At which pressure does the lattice parameter a of CoNiIrSi6 (I4mm) reach 3.83 Å, within 0.01 Å? We answer this with PBE calculations in Quantum ESPRESSO 7.5. Only 0, 3, 6 and 12 GPa can be chosen as settings for a run.

At 0 GPa, the starting point, the result is 3.86 Å. At this point the value is too high. Recall that pressure usually shortens the lattice parameters. Following this, we move to 6 GPa, which gives 3.81 Å. Fitting a straight line through the last two results gives about 3.6 GPa. The next run is at 3 GPa, as close as we can get, and it gives 3.83 Å. This matches the target of 3.83 Å within the tolerance, so the search stops after three runs.